Locating a crystal of required bulk modulus among crystals that contain sulfur

Which of 9 crystals that contain sulfur has a bulk modulus of 85.58 GPa, within 1.00 GPa? The bulk modulus is calculated with Stillinger-Weber in LAMMPS, one candidate at a time.

Earlier calculations have already determined the mean nearest-neighbour distance of each candidate. These values are listed here.

| candidate | structure | mean nearest-neighbour distance (Å) |
|---|---|---|
| Zn3Te2S | P3m1 | 2.50 |
| Hg3Te2S | I-4m2 | 2.68 |
| Zn4TeSeS2 | P1 | 2.41 |
| Cd8Te4Se3S | P3m1 | 2.64 |
| Cd6TeS5 | P31m | 2.55 |
| Zn5TeS4 | I-4m2 | 2.39 |
| Zn2Cd2Te2SeS | Pmm2 | 2.52 |
| Cd3Hg4Se3S4 | R3m | 2.55 |
| Cd3TeS2 | P3m1 | 2.57 |

For crystals that contain sulfur, earlier results suggest that a larger mean nearest-neighbour distance usually comes with a lower bulk modulus, so the choice follows that trend.

First, Zn2Cd2Te2SeS is calculated, with a bulk modulus of 60.52 GPa.

The value is too low. Moving to a smaller mean nearest-neighbour distance, we calculate Zn4TeSeS2, whose mean nearest-neighbour distance is 2.41 Å, and obtain 85.09 GPa.

With a result this close to 85.58 GPa, this crystal is the one looked for, and the search is complete.